**Finding a target effective hole mass among crystals of three elements**

Goal: an effective hole mass of 1.2 mₑ, within 0.1 mₑ. Candidates: 12 crystals of three elements. Method: PBEsol in VASP, one candidate per run. Each candidate's minimum direct gap has been calculated before. The values are listed below.

| candidate | structure | minimum direct gap (eV) |
|---|---|---|
| Zr3SnO8 | R-3 | 3.62 |
| CsYTe2 | R-3m | 1.85 |
| Ga2In5P7 | R3m | 0.58 |
| AlHO2 | Pnma | 5.95 |
| MgHgS2 | R3m | 0.70 |
| SnSiO4 | P2_1/c | 2.07 |
| CsZnP | P-6m2 | 0.85 |
| Mg2Zn3O5 | I-4m2 | 1.33 |
| SrAgAs | P4_2/mmc | 0.66 |
| Al2Se2S | Imm2 | 2.09 |
| TiSi2O6 | C2 | 4.32 |
| NbTl3Se4 | I-43m | 1.85 |

We use a trend from earlier results. In crystals of three elements, the effective hole mass is mostly larger when the minimum direct gap is larger.

For AlHO2, the first candidate, the effective hole mass is 2.1 mₑ.

The result is above the target. Next: a crystal with a smaller minimum direct gap, namely TiSi2O6 (4.32 eV). Result: 2.7 mₑ.

The result for TiSi2O6 moved away from the target. This goes against the rule of thumb. So minimum direct gap is not all that counts. The search goes on. Since the result is too high, we choose a crystal with a smaller minimum direct gap. This is CsYTe2, at 1.85 eV. Its result is 0.3 mₑ.

This is too low. So the next crystal should have a larger minimum direct gap. We take Zr3SnO8, with minimum direct gap 3.62 eV. It gives 3.1 mₑ.

From a straight line through the two most recent points, a minimum direct gap of about 2.42 eV is expected to meet the target. Among those left, Al2Se2S (2.09 eV) is nearest, and its result is 1.2 mₑ.

This crystal meets the target of 1.2 mₑ. The search ends after five runs.